Here we search for the strain along [001] under uniaxial stress that gives CaCO3 (Pnma) a minimum direct gap of 4.683 eV, within 0.005 eV. Each run is a calculation with PBE+D4 in CP2K. The crystal structures themselves come from an earlier relaxation with PBE, a separate method. The available settings are -2, -1, 0, +1 and +2 %, and runs can only be done at these values.

Our first run is at 0 %. It gives 4.706 eV. Since the value is too high and we do not yet know which way to go, we add a run at +1 %, which gives 4.682 eV. We have hit the target of 4.683 eV closely enough, so no more runs are needed. In total the search took two runs.